At which strain along [11-20] under uniaxial stress does the volume per atom of GaInSb2 (P3m1) hit 31.098 Å³, within 0.020 Å³? We find out by running PBEsol calculations in VASP 6.6.1. We can run the calculations at -3, -2, -1 and 0 % and at no other settings.

The first run, at 0 %, gives 31.578 Å³.

So far the result is too high. We know that stretching a crystal usually gives it more volume, so that points to -1 % as the next setting. It gives 31.423 Å³.

The straight line through the two most recent runs hits the target around -3.1 %. At -3 %, the nearest available setting, we get 31.092 Å³.

That result is within the tolerance, which wraps up the search after three runs.